Which of 15 crystals of space group R3m that contain oxygen has a formation energy of -1.9891 eV/atom, to within 0.1000 eV/atom? To answer this, the formation energy is calculated for individual candidates in turn, using LDA in VASP 6.6.1.

The candidates and their mean nearest-neighbour distance, as obtained in earlier calculations, are listed in the table below.

| candidate | mean nearest-neighbour distance (Å) |
|---|---|
| CaMgPt3O8 | 2.034 |
| YInCdO4 | 2.163 |
| MgZnO2 | 1.950 |
| CaPt3PbO8 | 2.061 |
| Si3SnO8 | 1.626 |
| ZrSi3O8 | 1.634 |
| GaAgTeO | 2.506 |
| GaAgSeO | 2.345 |
| NiPdSeO | 2.054 |
| GaAgSO | 2.282 |
| BaSrCuBrO2 | 2.242 |
| BaSrTi2O6 | 2.079 |
| MgSn2O4 | 2.105 |
| InGaZnO4 | 1.965 |
| MgAl3GaCdO8 | 1.933 |

The selection relies on a trend seen in earlier results for crystals of space group R3m that contain oxygen: those with a larger mean nearest-neighbour distance mostly have a higher formation energy.

A first calculation, for GaAgSO, gives -0.7713 eV/atom. The result lies above the target, so CaMgPt3O8 is taken next because of its smaller mean nearest-neighbour distance of 2.034 Å. It gives -1.6407 eV/atom. Using a linear estimate from the last two results, the target corresponds to a mean nearest-neighbour distance of about 1.935 Å. MgAl3GaCdO8 is closest with 1.933 Å, and its calculation yields -2.8953 eV/atom. The linear estimate based on the last two results corresponds to a mean nearest-neighbour distance of approximately 2.006 Å. The next candidate is therefore InGaZnO4, with 1.965 Å, which gives -1.9976 eV/atom. This crystal matches the target of -1.9891 eV/atom within the tolerance. The search ends after four runs.